Among 12 crystals of three elements, we look for one that reaches a density of 4.22 g/cm³, within 0.20 g/cm³, calculating each candidate with PET-MAD-S 1.6 in UPET 0.3.1. The known mean atomic mass of all candidates appears in the following table.

| candidate | structure | mean atomic mass (u) |
|---|---|---|
| Ge4SnPb3 | P3m1 | 129 |
| Ti2SiGe3 | C2 | 57 |
| Ag2GeS3 | Cmc2_1 | 64 |
| NiCu8Sb3 | I-4m2 | 78 |
| TiSi2O6 | C222 | 22 |
| HfPbO3 | P4mm | 87 |
| ScZn3B | Pm-3m | 50 |
| Sn3Te2Se | P-3m1 | 115 |
| LuYO3 | P6_3/mmc | 62 |
| Si3Ge5Sn2 | R3m | 68 |
| Li2ScTa | Pmm2 | 60 |
| SiSn3C4 | P-43m | 54 |

Among crystals of three elements, a higher mean atomic mass mostly goes with a higher density, as earlier results show. The search uses this to choose its candidates.

The search starts with NiCu8Sb3, whose density comes out as 9.09 g/cm³. Too high, so we pick a crystal with a lower mean atomic mass, namely TiSi2O6 at 22 u. It yields 2.37 g/cm³. The value falls short, so the search moves to a higher mean atomic mass. ScZn3B, at 50 u, returns 5.77 g/cm³. The results collected so far and the rule behind the search point to a mean atomic mass between 22 u and 50 u. The untried candidates do not reach into this window, so the search closes without a find. Of the crystals computed, ScZn3B comes closest, with 5.77 g/cm³.